## Target static permittivity of SiO2 (rutile) and the corresponding biaxial strain in the (001) plane

The question is at which biaxial strain in the (001) plane the static permittivity of SiO2 (rutile) comes to 10.0, within 0.2. It was answered by calculations with PBEsol using VASP 6.6.1. Calculations can be performed only at the following settings: -1.5, 0, +1.5 and +3 %.

A first run was made at 0 % and gave 10.6. The result exceeds the target. Since one run cannot indicate the direction, a further run was made at +1.5 %, which yielded 11.7. A straight line through the last two runs reaches the target at about -0.8 %. The nearest available setting, -1.5 %, gave 10.0. The value agrees with the target of 10.0 within the tolerance, and the search was therefore stopped after three runs.